The target is a density of 7.696 g/cm³ for Nb2CN (Imm2), with an accepted deviation of 0.008 g/cm³. The required biaxial strain in the (001) plane is found from a series of PBE calculations in CP2K. Runs are possible at the following settings only: 0, +0.5, +1 and +1.5 %.

The first run is made at 0 % and gives 7.749 g/cm³.

Because stretching a crystal usually lowers its density and the current value is too high, +0.5 % is chosen for the next run. It yields 7.695 g/cm³.

With this result inside the tolerance, the search is complete after two runs.

The setting at which exactly 7.696 g/cm³ would be reached is estimated at about +0.491 % by interpolating between the runs.